# Screening crystals of three elements by band gap

Task: which of 15 crystals of three elements has a band gap of 0.860 eV, within 0.200 eV? We calculate the band gap with PBE in PySCF, one candidate at a time. Structure relaxation was a separate step. It used another method, PBEsol. The mean atomic mass of each candidate is already known. It is listed below.

```
candidate     structure  mean atomic mass (u)
RbIBr2           P4/mmm                 93.04
HfSi2C3          Cmc2_1                 45.12
HgZnTe2           P-4m2                130.29
GdCo3B2          P6/mmm                 59.28
NaLi7O4           P-43m                 11.30
VCu3Se4           P-43m                 69.68
ZrSnS3              R3m                 61.22
InBN2              P3m1                 38.41
LiTbSi     half-Heusler                 64.65
YRuB              P-62m                 66.93
Al4As3P            Pmm2                 45.46
LuYO3              P3m1                 62.37
Ca3PF3            Pm-3m                 29.74
InAlN2           Pmc2_1                 42.45
Pd2SiGe          Pmn2_1                 78.39
```

We use a trend from earlier results. In crystals of three elements, a higher mean atomic mass usually comes with a smaller band gap.

1. Candidate 1 is HfSi2C3. We get a band gap of 0.164 eV.
2. Too low. We move to a lower mean atomic mass and choose Ca3PF3, whose mean atomic mass is 29.74 u. The result is 2.275 eV.
3. We draw a straight line through the last two results. It points to a mean atomic mass of about 40.05 u. The closest remaining crystal is InBN2 (38.41 u). Its result is 0.890 eV.

This is the crystal we were looking for.